This section follows a search for the pressure that gives Sn (diamond) a mean nearest-neighbour distance of 2.7727 Å, within 0.0050 Å, the mean nearest-neighbour distance being calculated with LDA in SIESTA. The calculations, however, can be carried out only at the settings 0, 2, 4 and 6 GPa, and the answer must therefore be sought among these values.

The search opens with a run at 0 GPa, which gives 2.8139 Å. It is known that pressure usually brings the atoms closer together. With the current value too high, this fixes the side on which the search must continue, and the run with 4 GPa returned 2.7450 Å.

Drawing a straight line through the last two points, one expects the target near 2.4 GPa. The run at 2 GPa, the nearest setting to this, yields 2.7761 Å. This lies within the tolerance, and the search ends here.